Target: a minimum direct gap of 2.8 eV within 0.1 eV, among 9 crystals of space group C2. Each candidate is calculated in turn with r2SCAN in the unnamed code. Already known mean atomic mass per candidate:

\begin{tabular}{lr}
\hline
candidate & mean atomic mass (u) \\
\hline
AlPSe2S2 & 47 \\
Al2Au2SeS3 & 78 \\
Ga3AsP2O12 & 30 \\
Ge2Se3S & 69 \\
GeC3O8 & 20 \\
InPSe2S2 & 61 \\
GaPSe2S2 & 54 \\
Mg2Cd2HgTeSe4 & 92 \\
Li2ZnSiSe2S2 & 41 \\
\hline
\end{tabular}

The search is guided by earlier results for crystals of space group C2: where the mean atomic mass is higher, the minimum direct gap is mostly smaller.

For Al2Au2SeS3, the first candidate, minimum direct gap is 2.6 eV.

Below the target, so a lower mean atomic mass is tried next. Ge2Se3S, at 69 u, gives 2.4 eV.

Against the rule of thumb, the result for Ge2Se3S moved away from the target. Mean atomic mass alone does not decide it. Search continues. Since the target is undershot, the next candidate is GaPSe2S2, whose mean atomic mass is lower at 54 u, and it returns 2.4 eV.

Since the result falls short, the next pick has a lower mean atomic mass: Li2ZnSiSe2S2 at 41 u, yielding 2.8 eV.

Close enough to 2.8 eV, so this is the crystal sought.